A crystal is sought among 13 crystals that contain arsenic whose minimum direct gap lies within 0.1 eV of 0.4 eV. The candidates are calculated in turn with r2SCAN+D3(BJ)-ATM, run in the unnamed plane-wave code.

Earlier calculations give the following values of mean nearest-neighbour distance for the candidates.

\begin{tabular}{lr}
\hline
candidate & mean nearest-neighbour distance (Å) \\
\hline
BAs (zinc blende) & 2.07 \\
TaAsBr8 (P2/m) & 2.51 \\
Al2SbAs (P3m1) & 2.52 \\
GaAs (wurtzite) & 2.44 \\
B2AsN (P-4m2) & 1.78 \\
Ga3InAsP3 (Amm2) & 2.38 \\
AlIn5As2P4 (Cm) & 2.48 \\
Ga3Sb2As (I-4m2) & 2.56 \\
Ga2AsP (Pmn2\_1) & 2.37 \\
Al5SbAs4 (Imm2) & 2.47 \\
Al4SbAs2P (Amm2) & 2.44 \\
AlGa2As2P (P3m1) & 2.40 \\
AlInSbAs (P3m1) & 2.55 \\
\hline
\end{tabular}

For crystals that contain arsenic, earlier results suggest that a larger mean nearest-neighbour distance usually comes with a smaller minimum direct gap, so the choice follows that trend.

1. First, AlIn5As2P4 is calculated, with a minimum direct gap of 1.2 eV.
2. The result is above the target. The next candidate should have a larger mean nearest-neighbour distance, and Ga3Sb2As (mean nearest-neighbour distance 2.56 Å) gives 0.4 eV.

Its result lies within the tolerance, so this is the crystal that was looked for.